Ba2Hf2SO5 (Pmmm): finding the pressure that gives a target mean nearest-neighbour distance

At which pressure does the mean nearest-neighbour distance of Ba2Hf2SO5 (Pmmm) come to 2.2359 Å, within 0.0030 Å? We answered this with PBE calculations in VASP 6.6.1. Only 0, 3, 6, 9 and 12 GPa are available as settings for the runs.

The first run, at 0 GPa, gives 2.2891 Å. The current result is too high. Because pressure usually brings the atoms closer together, the search moved to 3 GPa, which gave 2.2743 Å. A straight line through the last two runs reaches the target at about 10.8 GPa. The nearest available setting is 12 GPa, which gives 2.2369 Å. The search stops here, since the result matches 2.2359 Å within the tolerance.